This part asks at which biaxial strain in the (001) plane the density of RbBr (rock salt) comes to 3.391 g/cm³, with a tolerance of 0.010 g/cm³. To answer this, calculations were run with vdW-DF-cx in SIESTA 5.4.2. No settings other than -1.6, -0.8, 0, +0.8 and +1.6 % can be used in the calculations.

The search starts at 0 %, where the result is 3.346 g/cm³.

At this stage the value is too low. Since stretching a crystal usually lowers its density, the search moved to -0.8 %, and the calculation there gave 3.396 g/cm³.

Since this lies within the tolerance, no further runs are needed.